Going through crystals that contain cadmium for one with the wanted volume per atom

Looking for a volume per atom of 29.156 Å³ within 0.600 Å³ among 12 crystals that contain cadmium, calculating one candidate at a time with PBE in CP2K 2026.2. Here is the mean atomic mass for every candidate, known before the search:

```json
[
  {"candidate": "MgZn2Cd2O5 (C2/m)", "mean atomic mass (u)": 46},
  {"candidate": "CdPt3 (Cu3Au type)", "mean atomic mass (u)": 174},
  {"candidate": "Cd4TeSeS2 (P3m1)", "mean atomic mass (u)": 90},
  {"candidate": "Sc3Cd2AgSn3 (Amm2)", "mean atomic mass (u)": 92},
  {"candidate": "YCd4SbS3O (Pmmm)", "mean atomic mass (u)": 77},
  {"candidate": "ZnCdSe2 (P-4m2)", "mean atomic mass (u)": 84},
  {"candidate": "Cd3Sn3B2C2 (P-6m2)", "mean atomic mass (u)": 74},
  {"candidate": "CdSe2 (Pa-3)", "mean atomic mass (u)": 90},
  {"candidate": "CdHgTeSe (R3m)", "mean atomic mass (u)": 130},
  {"candidate": "Ba2CdOsO6 (Fm-3m)", "mean atomic mass (u)": 67},
  {"candidate": "Cd2Hg2Se3S (Pm)", "mean atomic mass (u)": 112},
  {"candidate": "Li2CdSi2Sn (R3m)", "mean atomic mass (u)": 50}
]
```

Among crystals that contain cadmium, a higher mean atomic mass mostly goes with a larger volume per atom in earlier results. We use that to guide the choice. Starting with Cd3Sn3B2C2: 18.704 Å³. Below target. Next is CdHgTeSe, with a higher mean atomic mass (130 u). Result: 33.663 Å³. Going by a linear estimate, the target sits at a mean atomic mass of about 113 u. We ran Cd2Hg2Se3S (112 u), the closest left, and got 29.439 Å³. So this crystal is the one the search was after. Done after three runs.